## Finding a target lattice parameter a for ZnGaHgSb2 (P2/m) by varying the pressure

Here we search for the pressure that gives ZnGaHgSb2 (P2/m) a lattice parameter a of 4.3411 Å, with a tolerance of 0.0200 Å, by running PBE calculations in VASP. Runs are available at 0, 2, 4 and 8 GPa and at no other settings.

Starting at 0 GPa, the calculation returns 4.4396 Å. It helps to recall that pressure usually shortens the lattice parameters. With the value too high, this points us toward 4 GPa, which gives 4.2317 Å.

The straight line through our last two points crosses the target near 1.9 GPa. Running at 2 GPa, the closest setting, gives 4.3395 Å. That result is close enough to 4.3411 Å, and we can stop.